This entry records a search for the biaxial strain in the (001) plane at which BiO2 (C2/c) attains a minimum direct gap of 2.119 eV to within 0.020 eV, using G0W0@r2SCAN in VASP 6.6.1. The crystal structures used here had been relaxed beforehand with r2SCAN. For this question the available runs cover 0, +1, +2 and +3 % only.

The opening run is made at 0 % and comes out at 2.487 eV. Too high at the extreme setting, so the next run moves inward. At +1 % the result is 2.365 eV.

Taking a straight line through the previous two runs, the target falls at about +3.0 %, and the closest setting that can be used, +3 %, produces 2.122 eV. This meets the target of 2.119 eV within the tolerance, and the search is complete.